### Finding a crystal with a target Young's modulus among crystals of the CsCl type

We search 10 crystals of the CsCl type for a Young's modulus of 131.49 GPa, allowing 10.00 GPa. The Young's modulus of each candidate is computed separately with r2SCAN in GPAW.

The table lists the volume per atom for each candidate, taken from earlier calculations.

```
candidate,volume per atom (Å³)
ZrZn,18.333
GaRu,13.517
ZnCu,12.547
SnTe,29.073
KNa,54.867
ZnIr,13.585
SrHg,31.523
CdAg,18.679
AlNi,11.773
BeNi,8.735
```

The choice is guided by earlier results for crystals of the CsCl type: where the volume per atom is larger, the Young's modulus is mostly lower. Starting with ZnIr, we obtain 237.97 GPa. Too high. The next choice is SnTe, whose volume per atom of 29.073 Å³ is larger, and its result is 24.50 GPa. The straight line through the last two results reaches the target at a volume per atom of about 21.310 Å³. Next is CdAg, whose volume per atom of 18.679 Å³ is nearest, and the result is 52.22 GPa. Since the value is below the target, we turn to ZrZn, with a smaller volume per atom of 18.333 Å³. It returns 136.60 GPa. This is within the tolerance, so this crystal is the one sought.